Which of 8 crystals of space group P2_1/c has a band gap of 0.770 eV, within 0.100 eV? The band gap is calculated with LDA in GPAW 26.7.0, one candidate at a time. Before these calculations, the structures had been relaxed with another method, PBE+D3(BJ).

The table below lists each candidate with its mean atomic mass, which is known in advance.

```
candidate  mean atomic mass (u)
LiAuI4                    118.6
NaBH4O4                    10.2
HfSe2                     112.1
SiS2                       30.7
AsPS3                      40.4
ZrS2                       51.8
P2Se3                      59.8
As2O3                      39.6
```

For crystals of space group P2_1/c, previous results suggest a simple guide: where the mean atomic mass is higher, the band gap is mostly smaller. The candidates are picked with this in mind.

The first candidate is SiS2, with a band gap of 2.722 eV.

The value is too high. A higher mean atomic mass should help, so HfSe2 (112.1 u) is next. Its result is 0.397 eV.

The result falls short, and the next choice is P2Se3, whose mean atomic mass of 59.8 u is lower. It yields 1.308 eV.

After three runs, the search ends without a match. The results so far and the rule that guided the search place the wanted crystal at a mean atomic mass between 59.8 u and 112.1 u, yet none of the untried candidates falls in that range. The closest result was that of HfSe2, at 0.397 eV.